The aim is to find which of 13 films that contain indium has an ionisation energy of 4.246 eV within 0.090 eV. Calculations with r2SCAN in VASP 6.6.1 treat the candidates one after the other. We list the band gap of all candidates, taken from earlier calculations, in the table below.

\begin{tabular}{lrrr}
\hline
candidate & crystal structure & film & band gap (eV) \\
\hline
YSc2InN4(100) & I4/mmm & 7.0 Å & 1.390 \\
InAs(10-10) & wurtzite & 3.7 Å & 1.705 \\
AlGaIn2P4(010) & Cm & 6.0 Å & 0.896 \\
Al2InBP4(11-20) & P3m1 & 5.6 Å & 0.586 \\
AlGaInAs3(11-20) & P3m1 & 6.2 Å & 0.685 \\
In3AsP2(11-20) & P3m1 & 6.3 Å & 0.867 \\
GaIn2P3(010) & Imm2 & 18.2 Å & 1.414 \\
In3As2P(100) & I-4m2 & 8.5 Å & 1.259 \\
Y2GaInN4(11-20) & R-3m & 5.0 Å & 0.258 \\
In3SbAsP(010) & Imm2 & 6.6 Å & 0.434 \\
ScInN2(11-20) & R-3m & 14.8 Å & 0.808 \\
Al2InPN2(11-20) & P3m1 & 3.5 Å & 2.343 \\
Cs2NaInCl6(110) & Fm-3m & 14.8 Å & 3.498 \\
\hline
\end{tabular}

For films that contain indium, a larger band gap mostly goes with a higher ionisation energy in earlier results. We use this trend to choose the next candidate.

Al2InPN2(11-20) comes first, with a calculated ionisation energy of 5.907 eV. The value exceeds the target. We therefore choose ScInN2(11-20), whose band gap is smaller at 0.808 eV, and obtain 4.306 eV. This crystal fulfils the criterion, which concludes the search.